Calculations with PBE in VASP 6.6.1, performed for one candidate at a time, were used to find which of 13 crystals of space group P1 has a density of 5.26 g/cm³, within 0.30 g/cm³.

For every candidate, the mean atomic mass is available beforehand, as listed below.

| candidate | mean atomic mass (u) |
|---|---|
| Zn13Au4Sn3 | 99.7 |
| Be3S5 | 23.4 |
| Na2S | 26.0 |
| Ca4B3 | 27.5 |
| SnTe | 123.2 |
| Ga3CuAg5AuSn2 | 103.9 |
| Ga2SnSe3 | 82.5 |
| Ga4TlB5N10 | 33.9 |
| Rb | 85.5 |
| MgSi6C6 | 20.4 |
| Mg3Be | 20.5 |
| GaIn2P3 | 65.4 |
| TiTaAlWC4 | 61.0 |

Among crystals of space group P1, a higher mean atomic mass has mostly gone with a higher density in earlier results. The search was guided by this relation.

The first candidate, Na2S, gives a density of 1.82 g/cm³. Being too low, the value calls for a higher mean atomic mass. For GaIn2P3, with 65.4 u, the result is 4.43 g/cm³. Following the linear estimate of about 77.9 u for the mean atomic mass, the next candidate was Ga2SnSe3 (82.5 u), which yields 5.45 g/cm³. Since its value matches the target of 5.26 g/cm³ within the tolerance, this crystal is the one that was looked for.